# Adjusting strain along [010] under uniaxial stress to reach a given volume per atom in SiGe2SnO8 (Pmmm)

At which strain along [010] under uniaxial stress does SiGe2SnO8 (Pmmm) have a volume per atom of 9.719 Å³, within 0.009 Å³? This is determined with rigid-ion Morse calculations in LAMMPS 22 Jul 2025. Only the following settings are available for runs: -2, -1, 0, +1 and +2 %.

At 0 %, the result is 9.744 Å³. The value is too high. Since stretching a crystal usually gives it more volume, the next run uses -1 %, which gives 9.699 Å³. Look at -1 % and 0 %. No other setting lies between them. The target of 9.719 Å³ falls between their results. But both results miss the tolerance. So the search ends with -1 % as the closest, at 9.699 Å³. Drawing a straight line between the two results gives about -0.6 %.